# Searching among crystals that contain germanium for a crystal with a set elastic constant C44

Among 9 crystals that contain germanium, I look for one whose elastic constant C44 is 58 GPa within 2 GPa. Each candidate gets its own PBE calculation in the unnamed plane-wave code. For each candidate, the volume per atom from earlier calculations is:

| candidate | structure | volume per atom (Å³) |
|---|---|---|
| MgTi2GeO6 | R3 | 11.27 |
| GeO2 | P3_121 | 14.40 |
| Mo3Ge | Pm-3n | 15.23 |
| GeSn | R-3m | 30.38 |
| GeSe2 | I-42d | 29.63 |
| Si3Ge2C | P3m1 | 17.88 |
| Zr2SiGeO8 | I-4 | 10.42 |
| Hf2SiGeO8 | I-4 | 10.31 |
| Si2Ge3Sn | I-4m2 | 24.36 |

In earlier results for crystals that contain germanium, the elastic constant C44 mostly went down when the volume per atom went up. This guides the search.

My first run is for GeSe2, and the result is 16 GPa.

Since this falls short, the next candidate should have a smaller volume per atom. I choose Mo3Ge, at 15.23 Å³, and get 103 GPa.

The straight line through the last two results crosses the target at a volume per atom near 22.68 Å³. The nearest candidate still open is Si2Ge3Sn, with 24.36 Å³, and its result is 53 GPa.

That is too low, so I take a crystal with a smaller volume per atom next: Si3Ge2C, whose volume per atom is 17.88 Å³. It gives 58 GPa.

With this crystal the search is complete after four runs.